# Mean nearest-neighbour distance of ScN (P6_3/mmc) against biaxial strain in the (0001) plane, aiming for a target value

We want the biaxial strain in the (0001) plane that brings the mean nearest-neighbour distance of ScN (P6_3/mmc) to 2.099 Å, give or take 0.003 Å. Calculations with LDA, run in ABINIT 10.8.3, are used to find it. The set-up allows -1.5, -0.75, 0, +0.75 and +1.5 % only, so any answer has to come from one of these.

We begin at 0 %, which gives 2.113 Å.

-0.75 % was chosen next because stretching a crystal usually moves its atoms apart and the last value was too high. It comes out at 2.097 Å.

That is within the tolerance of the target, so the search stops here after two runs.

If one interpolates between the runs, the setting for exactly 2.099 Å comes out near -0.656 %.